# Finding a crystal with a chosen maximum zone-centre phonon frequency without LO shift among crystals that contain lead

Among 8 crystals that contain lead, one with a maximum zone-centre phonon frequency without LO shift of 828.8 cm⁻¹ is wanted, to within 20.0 cm⁻¹. The maximum zone-centre phonon frequency without LO shift is obtained for each candidate in turn with PET-OMAD-S, using UPET. Previous calculations give the mean nearest-neighbour distance for each of the candidates. These values are set out in the table that follows.

```
candidate  structure  mean nearest-neighbour distance (Å)
Ta2Pb3O8          C2                                 2.00
CdSnPbSe3       P3m1                                 2.91
GeSnPb3C3        R3m                                 2.31
Ge2Pb5C3         R3m                                 2.45
Pb3TeSeS        P3m1                                 3.04
Ge7Pb3C2          Cm                                 2.30
Sc3GaPb        Pm-3m                                 2.71
Nb6SnPb         Pm-3                                 2.69
```

Among crystals that contain lead, a larger mean nearest-neighbour distance has mostly gone with a lower maximum zone-centre phonon frequency without LO shift in earlier results, and the choice of candidates is guided by this.

1. First, Ge2Pb5C3 is calculated, giving a maximum zone-centre phonon frequency without LO shift of 525.8 cm⁻¹.
2. Since the result falls short of the target, Ta2Pb3O8 is chosen next for its smaller mean nearest-neighbour distance of 2.00 Å. Its value is 818.5 cm⁻¹.

This is the crystal sought, as its value is close enough to 828.8 cm⁻¹.